Finding the thickness of a film with (010) faces that gives FeNiB2 (Amm2) a chosen net spin moment per atom

This search asks which thickness of a film with (010) faces gives FeNiB2 (Amm2) a net spin moment per atom of 0.349 μB, with a tolerance of 0.001 μB. The answer comes from a series of calculations with PBE in GPAW 26.7.0. Only 4.4, 5.8, 7.3 and 8.7 Å are available as settings for the runs, and any answer must be chosen from among them.

We begin with a first run at 7.3 Å, which gives 0.347 μB.

The value falls short of the target, but we need a second point to see the trend. At 8.7 Å we obtain 0.337 μB.

The step went the wrong way. A run at 5.8 Å, on the opposite side, gives 0.349 μB.

This is close enough to 0.349 μB to count as a match, so no further runs are needed. In total we made three runs.